Target: a minimum direct gap of 2.855 eV for Ta3Al3N8 (P-6), with a tolerance of 0.020 eV. We vary the pressure and calculate each case with GLLB-SC in GPAW 26.7.0. The atoms sit where a prior LDA relaxation put them. Any run has to use one of 0, 5, 10 and 15 GPa. Settings in between are not available.

Starting from 0 GPa, we obtain 3.166 eV. The first run used an end of the available range and gave a value above the target. Only settings on one side remain, so 10 GPa is run next. It gives 3.024 eV. That step went the right way but not far enough, so we go on to 15 GPa. It gives 2.859 eV. This is close enough to 2.855 eV, within the tolerance. The search ends after three runs.